Finding the biaxial strain in the (001) plane at which AuBr (P4_2/ncm) has the desired strain normal to the plane

For AuBr (P4_2/ncm), the biaxial strain in the (001) plane is sought at which the strain normal to the plane equals 3.11 % to within 0.30 %. The calculations use PBE+D3(BJ) in VASP 6.6.1. Only the settings -2.4, -1.2, +1.2 and +2.4 % are available for runs.

A first run is made at +2.4 %. It gives -3.12 %.

As a crystal that is stretched in a plane usually gets thinner across it, and the present result is too low, the setting +1.2 % lies on the appropriate side. Its run gives -1.56 %.

The last two runs, joined by a straight line, point to about -2.4 %. At -2.4 %, the nearest setting available, the result is 3.04 %.

This value meets the tolerance, and no further runs are needed.